We are looking for a crystal with a minimum direct gap of 2.08 eV, give or take 0.10 eV, among 14 crystals that contain zinc. Each candidate is calculated in turn with rev-vdW-DF2, using CP2K 2026.2. The geometries used here come from an earlier relaxation with r2SCAN.

The mean atomic mass is available for all the candidates, as follows.

| candidate | structure | mean atomic mass (u) |
|---|---|---|
| ZrZnAl2N4 | Pm | 33 |
| ZnAl2SnN4 | Pm | 37 |
| ZnAl2SiN4 | Pm | 25 |
| ZnS | wurtzite | 49 |
| Zn4TeSeS2 | P3m1 | 67 |
| ZnS | zinc blende | 49 |
| TiZnO3 | R-3 | 32 |
| Zn5TeSeS3 | Imm2 | 63 |
| Zn3Te2Se | P3m1 | 88 |
| MgSc4ZnO8 | F-43m | 28 |
| HfZnAl2N4 | Pm | 44 |
| MgZnO2 | C2/m | 30 |
| ZnSiPbSe4 | I-4 | 88 |
| ZnSnPbSe4 | I-4 | 101 |

As a guide: in earlier results for crystals that contain zinc, a higher mean atomic mass usually came with a smaller minimum direct gap.

1. We begin with HfZnAl2N4. Its minimum direct gap is calculated as 2.52 eV.
2. Too high. Moving to a higher mean atomic mass, we try ZnS (wurtzite) (49 u), which gives 2.03 eV.

That is the one. Two runs in all.